### Al5InN6 (P3m1): search over biaxial strain in the (0001) plane for a target band gap

I am searching for the biaxial strain in the (0001) plane that brings the band gap of Al5InN6 (P3m1) to 1.745 eV, within 0.020 eV. Each run is an r2SCAN calculation in VASP. My runs have to be done at one of -3, -2, -1 and 0 %.

I started at 0 % and got 1.860 eV.

My starting point was already at the end of the range, and the result there was too high. That leaves only one direction to go, so the next run was -1 %, which gave 1.757 eV.

That matches 1.745 eV within tolerance. Done.